Candidates from a set of 8 crystals of space group R3m that contain iodine are calculated one at a time with PBE+D3(BJ) in the unnamed code, until one shows a maximum zone-centre phonon frequency without LO shift of 215.55 cm⁻¹ within 20.00 cm⁻¹. Earlier calculations report the volume per atom of all candidates, and the table below summarises these values.

```
candidate  volume per atom (Å³)
LiYI2F2                  25.122
AgBiSbI                  30.198
YAgI2F2                  26.701
AgBiPI                   26.032
KYI2F2                   27.159
Cd2AsI                   32.944
Hg2AsI                   33.825
AgBiAsI                  27.515
```

In earlier results for crystals of space group R3m that contain iodine, the maximum zone-centre phonon frequency without LO shift is mostly lower where the volume per atom is larger. This guides which candidate we examine next.

A first calculation for KYI2F2 gives 499.58 cm⁻¹. Since the result is too high, the next candidate has a larger volume per atom. For Cd2AsI (32.944 Å³), we obtain 207.44 cm⁻¹. With this result, the search finds the crystal that matches the target of 215.55 cm⁻¹.